A search through crystals that contain aluminium for a wanted volume per atom

The question in this part is which of 13 crystals that contain aluminium has a volume per atom of 19.3 Å³, within 0.6 Å³, where the volume per atom is calculated for one candidate at a time with PBE in the unnamed plane-wave code.

The table below lists the known mean atomic mass of all the candidates.

```json
[
  {"candidate": "SrAl2O2 (P6/mmm)", "mean atomic mass (u)": 35},
  {"candidate": "ZrAl2N3 (P3m1)", "mean atomic mass (u)": 31},
  {"candidate": "Al2Pt (P4mm)", "mean atomic mass (u)": 83},
  {"candidate": "Al2P (Pmmm)", "mean atomic mass (u)": 28},
  {"candidate": "Al3O2 (R-3m)", "mean atomic mass (u)": 23},
  {"candidate": "AlGa2As3 (P4/mmm)", "mean atomic mass (u)": 65},
  {"candidate": "Al5GaN6 (P3m1)", "mean atomic mass (u)": 24},
  {"candidate": "Al2SiO (P6/mmm)", "mean atomic mass (u)": 25},
  {"candidate": "VAl4N2 (P-3m1)", "mean atomic mass (u)": 27},
  {"candidate": "AlGa2Sb3 (R-3m)", "mean atomic mass (u)": 89},
  {"candidate": "Sc3Al2 (P-6m2)", "mean atomic mass (u)": 38},
  {"candidate": "TiAl2N3 (P6_3mc)", "mean atomic mass (u)": 24},
  {"candidate": "Al2Ga (antifluorite)", "mean atomic mass (u)": 41}
]
```

Since earlier results for crystals that contain aluminium show that a higher mean atomic mass generally comes with a larger volume per atom, this was used as a guide in the search. I started with AlGa2As3, and its volume per atom comes out as 32.3 Å³. The value is above the target, so the search moves to a candidate with a lower mean atomic mass. This is Al3O2, whose mean atomic mass is 23 u, and it gives 14.5 Å³. Drawing a straight line through the last two results, the target would be reached at a mean atomic mass of about 34 u, so the nearest remaining candidate, SrAl2O2 (35 u), was calculated next and gives 16.0 Å³. Since the result is too low, I chose a crystal with a higher mean atomic mass next, namely Al2Ga (41 u), and it gives 19.4 Å³. This value is sufficiently close to the target, so this crystal is the one the search was aiming for.